## A wanted Young's modulus among crystals that contain oxygen

Target: a Young's modulus of 222 GPa, tolerance 7 GPa, among 8 crystals that contain oxygen. The calculations use SevenNet-0 in SevenNet and treat one candidate at a time. Each candidate already has a calculated formation energy. The values are these:

```
candidate            formation energy (eV/atom)
Au2ClO3 (R-3m)                            0.017
Pb2OF5 (C2/m)                            −1.808
Sr3HfSn2O9 (P4/mmm)                      −2.620
BaSrPb2O6 (P4/mmm)                       −1.686
BaCuAgO2 (C2/c)                          −1.282
Sr3Hf2TaO9 (P-3m1)                       −3.214
ZrHf2SnO8 (Pmmm)                         −3.044
SiO2 (P3_121)                            −2.838
```

For crystals that contain oxygen, earlier results link a higher formation energy to a lower Young's modulus in most cases. The search uses this to pick candidates.

The first calculation treats Sr3HfSn2O9 and yields 213 GPa. The result falls short of the target. We move to a lower formation energy and pick ZrHf2SnO8 (−3.044 eV/atom), which gives 224 GPa. After two runs, ZrHf2SnO8 gives 224 GPa and meets the target of 222 GPa.